### Finding the biaxial strain in the (001) plane that gives Al2Cu (I4/mmm) a chosen density

Let's find the biaxial strain in the (001) plane at which the density of Al2Cu (I4/mmm) hits 4.47 g/cm³, within 0.01 g/cm³. We use VASP 6.6.1 with r2SCAN for each run. Keep in mind that runs are possible only at -1.2, 0, +1.2 and +2.4 %, and at no other setting.

At 0 %, our first calculation comes out at 4.59 g/cm³.

Here the physics tells us where to go: stretching a crystal usually lowers its density. Our value is too high, so we step to +2.4 % and get 4.47 g/cm³.

Close enough, so no further runs are needed.